The task is to determine the biaxial strain in the (100) plane that brings the volume per atom of CeIn3Cd2Rh (P-4m2) to 23.038 Å³ within 0.040 Å³. All runs use PBEsol in GPAW. Only the settings 0, +1, +2 and +3 % can be run.

The search starts at 0 %, which gives 22.476 Å³.

Stretching a crystal usually gives it more volume. With the value too low, this points to +1 % as the next setting. Result: 22.763 Å³.

A straight line through the last two runs reaches the target at about +2.0 %. The nearest available setting is +2 %, which gives 23.049 Å³.

This is within tolerance of the target, and the search ends.